The task: among 13 crystals of two elements, find one with a bulk modulus of 69.17 GPa, give or take 5.00 GPa. Each candidate is calculated separately with PBE+D3(BJ), using VASP.

Here is the volume per atom of each candidate, taken from earlier calculations.

| candidate | structure | volume per atom (Å³) |
|---|---|---|
| GaN | zinc blende | 11.526 |
| ZrS3 | P2_1/m | 20.242 |
| As2Se3 | C2/m | 22.892 |
| HfSe2 | P2_1/c | 22.245 |
| MgCl2 | P-4m2 | 26.163 |
| MoS2 | CdI2 type | 16.872 |
| In2Se3 | R-3m | 24.945 |
| MgTe | rock salt | 25.329 |
| PtPb2 | I4/mmm | 24.135 |
| ZnO | zinc blende | 12.127 |
| TeSe5 | C2 | 25.629 |
| CdCl2 | CdI2 type | 24.903 |
| ZrO2 | CdI2 type | 14.103 |

To choose the next candidate, we use a trend from earlier results for crystals of two elements: where the volume per atom is larger, the bulk modulus is mostly lower.

As a first try we take MoS2. The calculated bulk modulus is 57.78 GPa. Being below the target, the result points to a smaller volume per atom. For ZrO2 (volume per atom 14.103 Å³), the calculation gave 68.43 GPa. The result is close enough, so the search can stop here with this crystal.